Which of 15 crystals that contain gallium has a band gap of 2.06 eV? A deviation of up to 0.10 eV is accepted. The band gap is computed with PBE in VASP, for one crystal after another.

For each candidate, the formation energy is already known from earlier calculations. The table shows these values.

```
candidate	structure	formation energy (eV/atom)
AlGaS3	Cc	-0.86
Y6AlGaN8	C2/m	-1.34
ScAl3Ga2N6	P3m1	-1.09
Al2Ga2Se3S3	P1	-0.78
Y2Al2GaInN6	P1	-0.99
BaZn2Ga2	P4/nmm	-0.33
GaMo6P	Pm-3	-0.18
LaLuGa2O6	P4/mmm	-2.47
AlGaIn2Sb4	Cm	-0.12
GaAuSeS	R3m	-0.15
Mn3Ga	P6_3/mmc	0.01
AlGaCo2Cu2As2	P2_1	-0.15
Al3Ga2As5	I-4m2	-0.43
GaIn2As3	P3m1	-0.25
ScGaN2	Pna2_1	-1.02
```

Earlier results cover crystals that contain gallium. They show that a higher formation energy mostly comes with a smaller band gap. The workflow uses this to pick candidates. The search starts with ScGaN2. The result is 3.18 eV. This result is too high. The next candidate therefore has a higher formation energy. It is Al3Ga2As5, with a formation energy of -0.43 eV/atom. Its result is 0.99 eV. The last two results define a straight line in formation energy. This line meets the target near -0.72 eV/atom. Al2Ga2Se3S3 is nearest to that, at -0.78 eV/atom, and gives 1.64 eV. From the two latest results, a linear estimate puts the target at a formation energy of -1.01 eV/atom. The next candidate is Y2Al2GaInN6, whose formation energy is -0.99 eV/atom. The calculation gives 2.29 eV. A straight line through the last two results puts the target at a formation energy of about -0.92 eV/atom. Among the remaining candidates, AlGaS3 comes nearest, at -0.86 eV/atom. It gives 2.10 eV. The sought crystal has been found. No further candidates are checked.